I tried to determine the strain along [0001] under uniaxial stress at which NiIrSi4 (R-3m) reaches a volume per atom of 14.22 Å³, allowing a deviation of 0.01 Å³. All runs were done with r2SCAN in VASP 6.6.1. I could only run the calculations at -0.8, 0, +0.8 and +1.6 %.

I started at −0.8 % and got 14.15 Å³.

The value so far was too low. Since stretching a crystal usually gives it more volume, I moved to +0.8 %, which gave 14.22 Å³.

Since this lies within the tolerance, I took it as the final result and stopped.